**Pressure needed for a given Poisson's ratio in CdO (rock salt)**

We look for the pressure that brings the Poisson's ratio of CdO (rock salt) to 0.3565, within 0.0008, using PBEsol calculations in VASP. Runs are possible only at the following settings: 0, 2, 4, 6 and 8 GPa.

Starting at 0 GPa, the result is 0.3491. The value from the first run, taken at an end of the range, is too low. This leaves the settings on one side only, and 4 GPa comes next, giving 0.3562. The result is close enough to 0.3565, and the search is complete after two runs.